**Looking through crystals of space group P4/mmm that contain cobalt for a suitable mean nearest-neighbour distance**

This part looks for a crystal among 13 crystals of space group P4/mmm that contain cobalt whose mean nearest-neighbour distance is 2.48 Å, with a tolerance of 0.02 Å. Candidates are calculated one after the other with SevenNet-0, using SevenNet.

For every candidate, the mean atomic mass is already available, as shown below.

```
candidate,mean atomic mass (u)
FeCo7,59
Al2CoPt,77
FeCo2SnC,61
CoRuSi4,45
Fe3Co2Pt,80
BaLaCo2O6,49
TaNbCo6,78
Ta4CoRu,147
TiNbCo6,62
CoSiGe,53
Mn2FeCo9,58
TaCo2Ru,100
Y2Ga8Co,72
```

For crystals of space group P4/mmm that contain cobalt, previous calculations suggest that a higher mean atomic mass usually goes together with a larger mean nearest-neighbour distance. The search made use of this trend. The first candidate is TiNbCo6, and its mean nearest-neighbour distance comes out as 2.55 Å. The value is too high. The next choice is therefore CoSiGe, which has a lower mean atomic mass of 53 u, and its result is 2.37 Å. A linear estimate points to a mean atomic mass of about 58 u. Among the remaining crystals, Mn2FeCo9 is closest (58 u). For it, 2.46 Å is found. Since this lies within the tolerance, this crystal is the one being searched for.